Among 9 crystals that contain aluminium, we look for a minimum direct gap of 3.983 eV within 0.100 eV. Candidates are run one after another with PBEsol in VASP. Structural relaxation was done separately, with PBE. For guidance, the known mean atomic mass of every candidate is listed here.

```
candidate          mean atomic mass (u)
GaAlAs2 (Cm)                         62
AlN (wurtzite)                       20
Al2SbAs (R3m)                        63
Y2ScAlO6 (Fm-3m)                     35
Al2GaIn2As5 (Cm)                     73
YAl2N3 (P3m1)                        31
ScAlGa2N4 (P-42m)                    33
Al2CS (R3m)                          25
SrHfAl2O6 (R32)                      42
```

For crystals that contain aluminium, earlier results mostly pair a higher mean atomic mass with a smaller minimum direct gap. Candidates are picked with this in mind.

The first candidate is Al2CS, with a minimum direct gap of 1.726 eV.

Below target, so we choose a lower mean atomic mass. AlN (20 u) gives 3.954 eV.

That matches the target of 3.983 eV, and the search among crystals stops here.